Using the unnamed code with r2SCAN, we search for the pressure that brings the maximum zone-centre phonon frequency without LO shift of BN (zinc blende) to 1057.5 cm⁻¹ within 0.7 cm⁻¹. The accessible settings are restricted to 0, 1.5, 3 and 4.5 GPa.

We begin at 0 GPa and obtain 1043.3 cm⁻¹. Since the first run used an end setting and fell short, the remaining candidates lie on one side only. The next run, at 1.5 GPa, gives 1048.2 cm⁻¹. A linear estimate from the last two runs points to about 4.3 GPa. We run the nearest setting, 4.5 GPa, and obtain 1057.8 cm⁻¹. This meets the target of 1057.5 cm⁻¹ within tolerance, ending the search after three runs.